Selecting one of the crystals of space group Cm by its band gap

Which of 10 crystals of space group Cm has a band gap of 0.6 eV, within 0.1 eV? The band gap is calculated one candidate at a time with LDA in FLEUR. All structures had first been relaxed using rev-vdW-DF2.

The table below gives the known mean atomic mass for each candidate.

```
candidate  mean atomic mass (u)
Mg2CuGeO4                 31.10
GaInS2                    62.17
PtSnSe2S2                 89.31
AlB2N3                    15.10
GaInSe2                   85.62
NbWTe4                   131.19
CdSn3O4                   66.57
NbWS4                     67.50
GaInTe2                  109.94
NbWSe4                    98.77
```

For crystals of space group Cm, a higher mean atomic mass mostly goes with a smaller band gap. The choice of candidate follows this.

The first candidate is AlB2N3. Its band gap comes out at 3.0 eV. To bring the value down, a crystal with a higher mean atomic mass is chosen. This is NbWSe4 (98.77 u), which gives 0.0 eV. A straight line through the last two results puts the target at a mean atomic mass of about 82.04 u. Of those left, GaInSe2 is nearest, with 85.62 u. It gives 0.6 eV. This meets the target of 0.6 eV. The search ends here.